**Finding a crystal with a set formation energy among crystals that contain nickel**

Goal: find among 9 crystals that contain nickel a crystal whose formation energy is −0.097 eV/atom, within 0.020 eV/atom. Each candidate was calculated separately with LDA in VASP. Each candidate's mean nearest-neighbour distance had been calculated earlier. These values are given below.

| candidate | mean nearest-neighbour distance (Å) |
|---|---|
| FeNiPt2 (P4/mmm) | 2.609 |
| LiCdNi4Au2 (Pmmm) | 2.571 |
| NiGe (Pnma) | 2.302 |
| NiPd (R-3m) | 2.562 |
| Ni2Cu3Au3 (P2/m) | 2.542 |
| Ni3Ge (Cu3Au type) | 2.473 |
| Co3NiSi8 (Cmmm) | 2.283 |
| CoNi2Pd3 (C2/m) | 2.554 |
| Co2NiPdGe4 (Pm) | 2.337 |

The choice followed earlier results for crystals that contain nickel, in which a larger mean nearest-neighbour distance was mostly accompanied by a higher formation energy.

A first calculation for LiCdNi4Au2 gave 0.081 eV/atom.

The value was above the target. We moved to a smaller mean nearest-neighbour distance and took Ni3Ge (2.473 Å), which gave −0.360 eV/atom.

Following a straight line through the last two points, we aimed for a mean nearest-neighbour distance of about 2.531 Å. The nearest remaining crystal, Ni2Cu3Au3 at 2.542 Å, gave 0.015 eV/atom.

The search was closed after three runs without finding a suitable crystal. To reach −0.097 eV/atom, the mean nearest-neighbour distance would have had to lie between 2.473 Å and 2.542 Å, going by the rule and the results obtained. The untried candidates all fell outside this range. The closest value recorded was 0.015 eV/atom, for Ni2Cu3Au3.